The task is to find the biaxial strain in the (100) plane at which Zn5Se3S2 (I-4m2) has a volume per atom of 22.06 Å³, to within 0.02 Å³. Each run uses Stillinger-Weber in LAMMPS 22 Jul 2025. Runs can only be done at 0, +0.5, +1 and +1.5 %. Nothing in between is available.

Starting at 0 %, the calculation returns 21.72 Å³. So far the result is too low. It is known that stretching a crystal usually gives it more volume. This points to +1 % as the next setting, and it gives 21.94 Å³. A straight line through the last two runs reaches the target at about +1.55 %. The nearest available setting is +1.5 %, which gives 22.05 Å³. That is close enough to the target of 22.06 Å³, so the search stops here after three runs.